# A crystal of the required maximum zone-centre phonon frequency without LO shift among crystals that contain niobium

Using PET-MAD-S 1.6 in UPET, we calculated the maximum zone-centre phonon frequency without LO shift of one candidate at a time, looking among 14 crystals that contain niobium for a value of 210.05 cm⁻¹ within 20.00 cm⁻¹.

From earlier calculations, the bulk modulus was available for all candidates, as shown here.

```json
[
  {"candidate": "TiNb3N4", "structure": "Imm2", "bulk modulus (GPa)": 255.47},
  {"candidate": "TaNbCN", "structure": "Cm", "bulk modulus (GPa)": 255.54},
  {"candidate": "Nb4CN3", "structure": "Cmmm", "bulk modulus (GPa)": 260.67},
  {"candidate": "HfNb2MoC4", "structure": "C2/m", "bulk modulus (GPa)": 282.04},
  {"candidate": "Ta6NbC7", "structure": "R-3m", "bulk modulus (GPa)": 248.87},
  {"candidate": "NbW2CN2", "structure": "P-6m2", "bulk modulus (GPa)": 283.00},
  {"candidate": "Zr3Nb5Si8", "structure": "Pm", "bulk modulus (GPa)": 166.60},
  {"candidate": "Ta2Nb3C2N3", "structure": "Amm2", "bulk modulus (GPa)": 258.72},
  {"candidate": "TaNb3As2P2", "structure": "Pmm2", "bulk modulus (GPa)": 162.71},
  {"candidate": "NbW2Mo", "structure": "Pm", "bulk modulus (GPa)": 190.49},
  {"candidate": "TaNb3N4", "structure": "Cmmm", "bulk modulus (GPa)": 250.50},
  {"candidate": "TiNbCN", "structure": "C2/m", "bulk modulus (GPa)": 265.64},
  {"candidate": "Zr3Nb3Ga2", "structure": "Pmm2", "bulk modulus (GPa)": 106.10},
  {"candidate": "HfNbAl6", "structure": "C2/m", "bulk modulus (GPa)": 115.96}
]
```

For crystals that contain niobium, earlier results indicated that a higher bulk modulus mostly went with a higher maximum zone-centre phonon frequency without LO shift. We used this to choose among the candidates.

We began with Nb4CN3 and obtained 718.24 cm⁻¹.

Being too high, the result led to the choice of Zr3Nb3Ga2, a crystal with a lower bulk modulus of 106.10 GPa, which yielded 213.80 cm⁻¹.

This crystal met the target within the tolerance, and the search ended after two runs.